The target is a band gap of 4.872 eV for Cs3RbCl4 (Cmmm), with a tolerance of 0.005 eV. The setting to be varied is the strain along [010] under uniaxial stress. All runs use PBE in VASP. The choice of setting is limited. A run can be made at -1, 0, +1 and +2 % only.

The search starts at 0 %, which gives 4.960 eV.

The value is too high, but one run gives no direction. A further run at +1 % is needed. It yields 4.918 eV.

Drawing a straight line through the last two points, we expect the target near +2.1 %. The run at +2 %, the nearest setting, gives 4.872 eV.

This lies within the tolerance of the target, so the search ends.